For Pb5Te2SeS2 (I4mm), the pressure giving a density of 8.359 g/cm³ within 0.020 g/cm³ is located by calculations with PBEsol in VASP 6.6.1. Calculations are available only at the following settings: 0, 0.5, 1, 1.5 and 2 GPa.

The search starts at 0 GPa, with a result of 7.996 g/cm³. It is known that pressure raises the density. As the value was too low, the search moved to 0.5 GPa, and the result was 8.098 g/cm³. A linear estimate based on the last two runs points to about 1.78 GPa, and the nearest available setting, 2 GPa, yields 8.364 g/cm³. The deviation from the target is within the tolerance. The search therefore ends.